## Matching a target minimum direct gap among crystals that contain hafnium

Using RPBE in GPAW 26.7.0, we calculate the minimum direct gap of 15 crystals that contain hafnium one after another until one reaches 1.0 eV within 0.2 eV. All crystal structures are relaxed beforehand with PBE.

The following table gives the mean atomic mass of each candidate, available before the search.

```
candidate,mean atomic mass (u)
HfTiPb2O6 (Amm2),73.7
HfWO5 (Pmn2_1),63.2
KHf2AlS5O (Amm2),59.9
Zr2HfGeSe8 (P-42m),88.8
ZrHfPb2O6 (P4/mmm),78.0
Mg2HfTiO6 (Pmm2),37.1
HfO2 (I4_1/amd),70.2
ZrHfO4 (Pmmn),55.6
HfSi2O6 (C2),36.7
HfTiNi2Sn2 (Pmn2_1),96.9
HfC (P6_3mc),95.3
Ba2HfTiO6 (Fm-3m),59.7
ZrHf2Pb3O9 (P-3m1),80.9
HfSe2 (I-42d),112.1
CsHf2AlS5O (Amm2),69.3
```

Among crystals that contain hafnium, a higher mean atomic mass mostly goes with a smaller minimum direct gap in earlier results. We use this trend to choose the next candidate. For KHf2AlS5O, the first candidate, we obtain a minimum direct gap of 1.4 eV. Being above the target, this points to a crystal with a higher mean atomic mass, and HfWO5, at 63.2 u, yields 0.9 eV. The result identifies this crystal as the one sought.